For LiSbS2 (P2_1/m), the share of S replaced by Se is sought at which the formation energy equals −0.6642 eV/atom within a tolerance of 0.0020 eV/atom. The calculations are done with PBE in GPAW. The settings for which runs can be made are limited to 0, 25, 50, 75 and 100 %. Values between or beyond these cannot be calculated.

The first run, at 50 %, gives −0.6318 eV/atom.

This exceeds the target. To learn which way to go, a second run is made at 0 %, which gives −0.6649 eV/atom.

The target is thus met within the tolerance, and the search concludes after two runs.